The target was a density of 6.49 g/cm³ for MgZn7O8 (C2/m), within 0.01 g/cm³, reached by varying the biaxial strain in the (001) plane. The calculations used PBEsol in VASP. Runs were possible only at -1, -0.5, 0, +0.5 and +1 %.

At -1 %, the first run gave 6.58 g/cm³.

The value so far was too high. Since stretching a crystal usually lowers its density, the next run used 0 %, which gave 6.52 g/cm³.

The last two results, joined by a straight line, pointed to about +0.50 %. The nearest setting was +0.5 %, which gave 6.49 g/cm³.

This was close enough to 6.49 g/cm³ to end the search. In total it took three runs.

All runs described above are listed below in the order in which they were made.

```
strain (%),density (g/cm³)
-1,6.58
0,6.52
0.5,6.49
```